Search among crystals of four elements for a given formation energy

Among 11 crystals of four elements, a crystal with a formation energy of -2.2791 eV/atom, within 0.1000 eV/atom, was sought. Candidates were calculated one after another with PBE in GPAW.

Earlier calculations had already given the mean nearest-neighbour distance of every candidate. These values were as follows.

```
candidate	structure	mean nearest-neighbour distance (Å)
Ti2Ge3SnO9	P4/mmm	2.0980
NbGeSnC	P3m1	2.2328
CdHgSeS	R3m	2.6184
InGeBiTe4	I-4m2	2.9454
ZrTi2MoSi8	C222	2.5525
Zn2SiSnN4	Pc	1.9024
ZrTiPb2O6	P4/mmm	2.1627
BaCaTi2O6	P4/mmm	2.1400
TaNbGeSe	P1	2.6268
FeCoNiPt	Pmmm	2.5806
LaScNb2O8	I-4	1.9544
```

The choice of candidates followed earlier results for crystals of four elements, in which a larger mean nearest-neighbour distance mostly came with a higher formation energy. Calculation began with LaScNb2O8, whose formation energy came out at -3.0646 eV/atom. The result fell short of the target, and ZrTiPb2O6, whose mean nearest-neighbour distance was 2.1627 Å, was chosen for its larger mean nearest-neighbour distance. It gave -2.3341 eV/atom. The result matched the target of -2.2791 eV/atom within the tolerance, so this crystal was the one sought.